To find which of 9 crystals that contain fluorine has a minimum direct gap of 1.068 eV within 0.080 eV, candidates are calculated singly with LDA in GPAW. Geometries were taken from a prior relaxation with PBE+D3(BJ). The candidates and their known mean atomic masses are:

| candidate | mean atomic mass (u) |
|---|---|
| TiSnF8 (Cmmm) | 31.86 |
| Ca2SnPbF8 (P4mm) | 46.50 |
| LiAsNF (R3m) | 28.72 |
| LuAgH2F2 (R3m) | 53.81 |
| BiAsN2F2 (C2/c) | 58.32 |
| Br2Cl3F3 (Cm) | 40.39 |
| Ca2CdSnF8 (P4mm) | 38.60 |
| HfTiF8 (P2) | 37.83 |
| SnBr2F2 (Cmmm) | 63.30 |

Among crystals that contain fluorine, a higher mean atomic mass has mostly gone with a smaller minimum direct gap in earlier results. The search uses this to pick the next candidate.

A first calculation for LiAsNF yields 2.323 eV.

The result exceeds the target. Br2Cl3F3, whose mean atomic mass is higher at 40.39 u, follows and gives 1.576 eV.

The last two results, joined by a straight line, point to a mean atomic mass of about 48.33 u. Ca2SnPbF8, at 46.50 u, is the closest left and gives 3.275 eV.

With Ca2SnPbF8, the result moves the wrong way despite the rule of thumb, so the mean atomic mass does not explain everything. The search proceeds. Since the value is above the target, SnBr2F2 is chosen for its higher mean atomic mass of 63.30 u. Its result is 1.048 eV.

This is the crystal that was looked for, and the search ends.